### A target Young's modulus sought within crystals that contain phosphorus

This entry records the search for a crystal, among 16 crystals that contain phosphorus, with a Young's modulus of 150.11 GPa, within 4.00 GPa. The Young's modulus is calculated with LDA in CP2K, one candidate at a time.

Earlier calculations provide the volume per atom for every candidate, as given in the following table.

```
candidate     structure  volume per atom (Å³)
Al3As2P            Imm2                  21.5
GaIn3P4           P-43m                  23.5
In4Sb3P           P-4m2                  31.4
Al2GaSb2P          P3m1                  25.2
CuAsPCl            P3m1                  17.7
YScP2            P4/mmm                  19.6
Al2AsP           Pmn2_1                  21.1
Al4AsP3           P-43m                  20.6
ZrPCl              P3m1                  22.0
Ga7AsP6             R3m                  20.1
PTeI               P3m1                  28.4
Al4P3N            P-43m                  17.0
Ga2SbP            P-4m2                  23.5
AlGaIn2As2P2       Fmm2                  23.5
In2SbP             R-3m                  23.4
BP                  R3m                  15.4
```

The search is guided by earlier results for crystals that contain phosphorus: in these, a larger volume per atom is mostly accompanied by a lower Young's modulus.

Calculated first, Al4AsP3 gives a Young's modulus of 120.43 GPa. With the value too low, Al4P3N is chosen next for its smaller volume per atom of 17.0 Å³. The calculation returns 149.70 GPa. This crystal therefore meets the target of 150.11 GPa within the tolerance and is the one sought.